The question addressed here is what pressure gives Si2Ge2SnC (P3m1) a density of states near the Fermi level of 0.254 states/eV per atom, to within 0.002 states/eV per atom. Each step is a calculation with r2SCAN, carried out in GPAW 26.7.0. Geometry relaxation was done separately with rev-vdW-DF2, and the resulting structures were used as they stood. The available settings are limited to 0, 2, 4 and 8 GPa.

The search begins at 0 GPa, which yields 0.248 states/eV per atom. An undershoot at the very first run, which used the outermost setting, leaves a single direction open. Moving one step in that direction, to 4 GPa, gives 0.261 states/eV per atom.

Drawing a straight line through the last two results puts the target near 1.8 GPa. At 2 GPa, the nearest setting available, the value is 0.253 states/eV per atom. That lies close enough to 0.254 states/eV per atom, and the search stops after three runs.